For Al2SbAs (P3m1), the aim is a mean nearest-neighbour distance of 2.428 Å, within 0.003 Å, and the quantity to be varied is the share of As replaced by P. The calculations were carried out at the SevenNet-0+D3(BJ) level in SevenNet. Calculations are, however, available only at 0, 33.3, 66.7 and 100 %, so the answer must be drawn from these settings alone.

The first run, at 0 %, gives 2.496 Å. At the extreme setting tried first, the value came out too high. This leaves only the settings on one side of it, and of these 66.7 % is the next to be tried, yielding 2.441 Å.

The direction was correct and the distance insufficient. A run at 100 %, further along, gives 2.428 Å. This falls within the tolerance, and the search concludes after three runs.